This memo describes a search for the biaxial strain in the (0001) plane at which InN (wurtzite) has a mean nearest-neighbour distance of 2.158 Å, within 0.001 Å. Each run is a calculation with PBEsol in Quantum ESPRESSO 7.5. Calculations can be run only at the following settings: 0, +0.5, +1 and +1.5 %.

At 0 %, the first calculation gives 2.152 Å. With the result too low, the choice of the next setting follows from the fact that stretching a crystal usually moves its atoms apart. Running +1 % gives 2.163 Å.

From the last two runs, a linear estimate places the target near +0.55 %. The run at +0.5 %, the nearest available setting, gives 2.158 Å. This meets the tolerance, and no further runs are needed.